The aim is to find the pressure giving Si2Ge (Imm2) a lattice parameter c of 5.4861 Å, accurate to 0.0020 Å. Each run is a PET-OMAD-S calculation in UPET. The runs are restricted to 0, 0.5, 1 and 2 GPa. No other settings can be used.

We start at 0 GPa, which gives 5.4980 Å. The current value is too high. It is known that pressure usually shortens the lattice parameters, so 0.5 GPa is the sensible next step. The run at 0.5 GPa gives 5.4867 Å. The result lies within the tolerance, which ends the search after two runs.